Search for the biaxial strain in the (001) plane at which CsI (rock salt) reaches a target strain normal to the plane

The strain normal to the plane of CsI (rock salt) is to reach −0.30 %, within 0.06 %, by choice of the biaxial strain in the (001) plane. Runs use PBEsol in GPAW 26.7.0. No settings other than -3, -1.5, +1.5 and +3 % are available for runs.

A first run at −3 % yields 0.64 %. The value so far is too high. Since a crystal that is stretched in a plane usually gets thinner across it, the next run uses −1.5 %, which gives 0.32 %.

The last two runs, joined by a straight line, put the target at about +1.4 %. The run at +1.5 %, nearest available, gives −0.31 %. This meets the target within the tolerance. The search ends after three runs.

The table below gives every run in order of execution.

```
strain (%)  normal strain (%)
−3                       0.64
−1.5                     0.32
1.5                     −0.31
```